### Crystals that contain scandium screened by band gap

This search looked among 12 crystals that contain scandium for one with a band gap of 4.811 eV, within 0.090 eV. Candidates were calculated one after another using r2SCAN in VASP 6.6.1. The table below gives the known mean atomic mass of each candidate.

| candidate | structure | mean atomic mass (u) |
|---|---|---|
| Y3Sc4N7 | R3m | 38.9 |
| ScInN2 | Pmc2_1 | 46.9 |
| ScInCu2O4 | C2/m | 43.9 |
| ScGe3H3O6 | R3m | 27.8 |
| ScNi2Sn | Heusler | 70.3 |
| Y3ScB8 | P6/mmm | 33.2 |
| ScTaPb2Se6 | Fm-3m | 111.4 |
| Sc4InBAs6 | P3m1 | 62.9 |
| Sc2O3 | R-3c | 27.6 |
| YSc2In3N6 | Cm | 50.6 |
| YScGaN3 | P3m1 | 40.9 |
| ScCuSO | Pmm2 | 39.1 |

The choice of the next candidate was guided by earlier results for crystals that contain scandium: in these, a higher mean atomic mass was mostly found together with a smaller band gap.

1. The search began with YScGaN3, whose band gap came out as 1.198 eV.
2. Being too low, this pointed to a crystal with a lower mean atomic mass. The choice was Sc2O3, with 27.6 u, and it gave 4.766 eV.

This was the crystal that had been looked for, and the search ended after two runs.